Search among 9 crystals that contain aluminium for a band gap of 1.4 eV, within 0.1 eV. Each band gap is calculated separately, with PBEsol in GPAW. The atomic positions and cells were relaxed with LDA before this step.

Candidates and their known mean atomic mass:

```
candidate	structure	mean atomic mass (u)
Al3B5N8	Cm	15
Al2GaP3	P3m1	36
Al2PdGe2	P-3m1	61
AlGaInAs3	Cm	73
AlRuBi2O6	I4/m	64
AlCo6Mo	P4/mmm	60
YAl3O6	R3	27
AlInS3	P6_3/mmc	48
Al3CoAu	P3m1	67
```

For crystals that contain aluminium, a higher mean atomic mass mostly goes with a smaller band gap. We use this to pick the next candidate.

First candidate: Al3CoAu, giving 0.0 eV. The result is below the target. So the next pick is AlCo6Mo, with a lower mean atomic mass of 60 u. It gives 0.0 eV. The last result is too low. So a crystal with a lower mean atomic mass is next: AlInS3, with 48 u. It gives 1.2 eV. The value falls short. The choice moves to a lower mean atomic mass: Al2GaP3, at 36 u. It gives 1.4 eV. This crystal matches the target 1.4 eV. The search stops after four runs.